This entry searches 10 crystals of space group P3m1 that contain tellurium for one with a density of states near the Fermi level of 0.67 states/eV per atom, allowing 0.02 states/eV per atom. I calculate candidates in turn with LDA, using GPAW with local orbitals. Structural relaxation was done beforehand with rev-vdW-DF2. Each candidate's mean atomic mass is already available and appears in the table below.

```
candidate,mean atomic mass (u)
NbWTeSe3,106.9
WSnTe3Se,127.4
HfReTe4,145.8
SnTeS,92.8
ScGaGe2Te5,99.8
PtTeS,118.2
GaGe2SbTe5,108.3
HfTeS,112.7
ReSnTe3Se,127.8
MoSnTe3Se,112.7
```

For crystals of space group P3m1 that contain tellurium, earlier results suggest that a higher mean atomic mass mostly goes with a higher density of states near the Fermi level, and the choice of candidates follows this.

First candidate: SnTeS, with a density of states near the Fermi level of 0.33 states/eV per atom.

The value falls short, so I move to ReSnTe3Se, where the mean atomic mass is higher (127.8 u). It gives 0.66 states/eV per atom.

So this is the crystal that fits the target of 0.67 states/eV per atom. The search ends after two runs.